**Finding a crystal with a set formation energy among crystals of four elements**

Of 14 crystals of four elements, we looked for one with a formation energy of −0.679 eV/atom to within 0.060 eV/atom, calculating the formation energy with PBEsol in VASP 6.6.1 for one candidate at a time. The table below lists the volume per atom of each candidate from earlier calculations.

```json
[
  {"candidate": "TiTaCo2Ru2", "structure": "Imm2", "volume per atom (Å³)": 13.5},
  {"candidate": "TiRuBi2O6", "structure": "P4/mmm", "volume per atom (Å³)": 12.0},
  {"candidate": "ZnCd3TeS3", "structure": "R3m", "volume per atom (Å³)": 25.4},
  {"candidate": "LiAuAsCl", "structure": "Pmmn", "volume per atom (Å³)": 19.6},
  {"candidate": "LiCrSeS", "structure": "Cm", "volume per atom (Å³)": 16.2},
  {"candidate": "HfMoAs2O2", "structure": "C2/m", "volume per atom (Å³)": 15.9},
  {"candidate": "ZnCd4Te3Se2", "structure": "Imm2", "volume per atom (Å³)": 30.5},
  {"candidate": "BaCr2SnO6", "structure": "P4/mmm", "volume per atom (Å³)": 11.3},
  {"candidate": "LiLaZn4Ge4", "structure": "P4mm", "volume per atom (Å³)": 18.8},
  {"candidate": "Ga3InB2As6", "structure": "P3m1", "volume per atom (Å³)": 20.4},
  {"candidate": "Mn3Sn2IN", "structure": "R3m", "volume per atom (Å³)": 16.1},
  {"candidate": "CaZn2SbP", "structure": "Pmmm", "volume per atom (Å³)": 22.2},
  {"candidate": "SiGePb2O8", "structure": "Pm", "volume per atom (Å³)": 11.3},
  {"candidate": "Si3Ge2SnN8", "structure": "Cc", "volume per atom (Å³)": 12.1}
]
```

The choice was guided by earlier results for crystals of four elements: a larger volume per atom mostly went with a higher formation energy. We started with TiTaCo2Ru2, which gave −0.213 eV/atom. The value exceeded the target, so we moved to a smaller volume per atom and took BaCr2SnO6 (11.3 Å³), which gave −2.004 eV/atom. From a straight line through the two latest results, the target lay near a volume per atom of 12.9 Å³. We took Si3Ge2SnN8, at 12.1 Å³, and obtained −0.633 eV/atom. This was the crystal the search had been looking for, found after three runs.